For K3Ta2NbO9 (P4/mmm), the question is at which biaxial strain in the (110) plane the mean nearest-neighbour distance reaches 2.1843 Å, within 0.0010 Å. Calculations with MACE-MPA-0 in MACE 0.3.16 answer it one run at a time. It helps to keep in mind that the calculations cover just -1, 0, +1 and +2 %, and nothing beyond these settings.

At -1 %, the starting point, the result is 2.1701 Å.
With the current result too low, physics offers a clear hint: stretching a crystal usually moves its atoms apart. Following that hint, the search moves to 0 %, which gives 2.1838 Å.
This is close enough to the target of 2.1843 Å, so the search stops after two runs.